Among 14 crystals of two elements, I looked for one with a density of 2.83 g/cm³ (within 0.40 g/cm³), calculating candidates one by one with PBE in VASP 6.6.1.

The mean atomic mass of each candidate is already known and is listed below.

```
candidate,mean atomic mass (u)
Al2W3 (R-3m),121.1
Si3N2 (Cmc2_1),22.5
WS3 (Cu3Au type),70.0
TiSb3 (Fm-3m),103.3
CaH3 (Cu3Au type),10.8
KAg3 (P6_3/mmc),90.7
GeSn6 (P-31m),112.1
RuB4 (Im-3m),28.9
TaAs (P1),127.9
BiN (P6/mmm),111.5
Al5P2 (I-4m2),28.1
InB2 (R-3m),45.5
SbS (I4/mmm),76.9
BiSe4 (Im-3m),105.0
```

Among crystals of two elements, a higher mean atomic mass has generally gone together with a higher density in earlier results. The selection here is guided accordingly. For the first candidate, WS3, the density comes out as 7.70 g/cm³. Since the result is above the target, I chose a crystal with a lower mean atomic mass, namely CaH3 (10.8 u), which gave 1.80 g/cm³. Draw a straight line through the last two points. It reaches the target at a mean atomic mass of roughly 21.1 u. Si3N2, at 22.5 u, is the closest match left. It gives 2.66 g/cm³. That matches the target of 2.83 g/cm³, so this crystal is the one looked for.